Finding the share of Nb replaced by Hf at which BaNbO3 (cubic perovskite) reaches a target density

The goal is a density of 7.709 g/cm³ for BaNbO3 (cubic perovskite), within 0.060 g/cm³, by adjusting the share of Nb replaced by Hf. The runs below were done with MACE-MPA-0 in MACE 0.3.16. Only the following settings can be run: 0, 25, 50 and 75 %.

The first calculation is at 0 % and yields 6.460 g/cm³. At an end of the range, the first value was too low. There is nothing further out to try, so the search steps inward to 25 %, where the value is 6.864 g/cm³. From a straight line through the two most recent results, the target should be at about 77 %. The run at 75 %, as close as possible to that, gives 7.704 g/cm³. This result is close enough to 7.709 g/cm³, and the search ends after three runs.